For ZrVNi4 (C2/m), the thickness of a film with (100) faces is sought at which the density of states near the Fermi level comes to 0.933 states/eV per atom, within 0.040 states/eV per atom. Each run is a calculation with PBEsol in Quantum ESPRESSO 7.5. The set of settings at which calculations were possible is limited to 3.9, 7.8, 11.7 and 15.5 Å.

A first run is made at 15.5 Å, giving 0.740 states/eV per atom. A value that is too low at an extreme setting leaves only one direction open. Accordingly, 11.7 Å was examined next, and it gave 0.787 states/eV per atom. The direction was correct but the step too small. A further run at 7.8 Å yields 0.951 states/eV per atom. Since this agrees with the target of 0.933 states/eV per atom to within the tolerance, the search concludes after three runs.